### Locating the pressure at which BaTiO3 (cubic perovskite) reaches the wanted lattice parameter a

This search fixes the pressure for which BaTiO3 (cubic perovskite) reaches a lattice parameter a of 4.0066 Å, give or take 0.0030 Å. Calculations: PBE, SIESTA 5.4.2. The only settings we can calculate are 0, 2, 4 and 6 GPa.

We begin with 4 GPa, which yields 3.9984 Å.

So far the value is too low, and pressure usually shortens the lattice parameters. This points to 0 GPa as the next setting. It gives 4.0293 Å.

We fit a straight line to the last two runs, which hits the target near 2.9 GPa. The run at 2 GPa, closest to that, gives 4.0136 Å.

Between the neighbouring settings 2 GPa and 4 GPa, the result passes 4.0066 Å, but neither run lands within the tolerance. The closest setting is 2 GPa with 4.0136 Å. A linear estimate places the target at roughly 2.9 GPa.